Ge (P6_3/mmc): steering its volume per atom with the biaxial strain in the (10-10) plane

We look for the biaxial strain in the (10-10) plane that gives Ge (P6_3/mmc) a volume per atom of 24.96 Å³, within 0.07 Å³, using PBE calculations in CP2K. The available runs cover 0, +1.2, +2.4 and +3.6 % and nothing in between.

At 0 %, the first calculation yields 24.04 Å³. It is known that stretching a crystal usually gives it more volume. With the current value too low, the search moves to +1.2 % and obtains 24.52 Å³.

A linear estimate from the last two results points to about +2.3 %. We run the nearest available setting, +2.4 %, and get 24.99 Å³. With the target reached within the tolerance, no further runs are needed. In total the search took three runs.